Crystals of space group P-3m1: screening by transverse speed of sound

Target: a transverse speed of sound of 1.642 km/s (within 0.070 km/s) among 11 crystals of space group P-3m1. Candidates are calculated one at a time with LDA using Quantum ESPRESSO.

Known volume per atom of the candidates, from earlier calculations:

```
candidate,volume per atom (Å³)
Ba3Zn2Cd,31.473
Ti3RuOs2,13.962
Ba3ZnCd2,32.766
SrIn2H2,17.906
Sn3TeSe2,27.037
ScInCu2O4,12.621
AlIn2As3,20.585
MgBe2N2,7.344
Sc3Au2Pt,17.755
MgBe2As2,15.261
Cd3Pd2,18.346
```

Among crystals of space group P-3m1, a larger volume per atom has mostly gone with a lower transverse speed of sound in earlier results. The choice of the next candidate relies on this, within crystals of space group P-3m1 only.

First candidate: SrIn2H2, giving 2.334 km/s.

This is too high, so a crystal with a larger volume per atom is next: AlIn2As3, with 20.585 Å³. It gives 2.127 km/s.

By linear estimate from the last two results, the target lies near a volume per atom of 26.862 Å³. The closest remaining candidate, Sn3TeSe2 at 27.037 Å³, gives 2.185 km/s.

The result for Sn3TeSe2 moved away from the target, against the rule of thumb, so the volume per atom is not all that counts. The search continues. The next candidate, Ba3Zn2Cd, has a larger volume per atom of 31.473 Å³ and gives 1.722 km/s.

A linear estimate through the last two points gives a volume per atom of about 32.239 Å³, so Ba3ZnCd2, at 32.766 Å³, is next. It yields 1.660 km/s.

This crystal is the one sought, and the search ends after five runs.